The task is to find, among 12 films with (001) faces, a crystal with an ionisation energy of 5.48 eV to within 0.20 eV. Each candidate is calculated in turn with HSE06 in VASP 6.6.1. Before these calculations, the structures had been relaxed with r2SCAN. For each candidate, the band gap has already been calculated, and these values are collected in the following table.

| candidate | crystal structure | film | band gap (eV) |
|---|---|---|---|
| NaI(001) | rock salt | 12.8 Å | 4.78 |
| ZrO2(001) | P4_2/mnm | 8.1 Å | 4.60 |
| CdO(001) | rock salt | 11.8 Å | 0.98 |
| Pb3Se2S(001) | Immm | 19.2 Å | 0.78 |
| In2AsP(001) | P2_13 | 11.1 Å | 1.09 |
| PbS(001) | rock salt | 14.9 Å | 1.37 |
| GeO2(001) | P4_12_12 | 5.4 Å | 3.95 |
| PbSe(001) | rock salt | 6.2 Å | 1.95 |
| PbO2(001) | rutile | 8.5 Å | 1.00 |
| NaIO4(001) | I4_1/a | 5.9 Å | 4.36 |
| Cu2S(001) | P4_32_12 | 7.8 Å | 2.09 |
| ThGeO4(001) | I4_1/a | 5.7 Å | 5.37 |

For films with (001) faces, earlier results indicate that the ionisation energy is mostly higher where the band gap is larger, and the search made use of this.

The first candidate is NaIO4(001), whose ionisation energy comes out as 9.57 eV. This is too high, so a crystal with a smaller band gap comes next: Pb3Se2S(001), whose band gap is 0.78 eV. It gives 4.83 eV. From the last two results, a linear estimate suggests a band gap of about 1.27 eV. Among the remaining crystals, PbS(001) (1.37 eV) lies nearest and gives 4.65 eV. Against the rule of thumb, the step to PbS(001) moved the result away from the target. The band gap is therefore not all that matters, and we carry on. To raise the result, we choose a crystal with a larger band gap, Cu2S(001) at 2.09 eV, which gives 5.39 eV. That places it within the tolerance, and the search concludes after four runs.